A target density of 2.81 g/cm³ for Si2GeO6 (C222), within 0.01 g/cm³, is approached by varying the biaxial strain in the (100) plane, with each run computed using SevenNet-0 in SevenNet. The search was confined to the discrete settings -2, -1, 0, +1 and +2 %.

The first run, at 0 %, gives 2.79 g/cm³. The value obtained so far was too low. Since stretching a crystal usually lowers its density, the search was moved to -2 %, where 2.84 g/cm³ was obtained. Linear estimation based on the last two runs gives a setting of about -0.8 %. The run at -1 %, the closest available, results in 2.81 g/cm³. The tolerance is therefore satisfied, and the search was completed after three runs.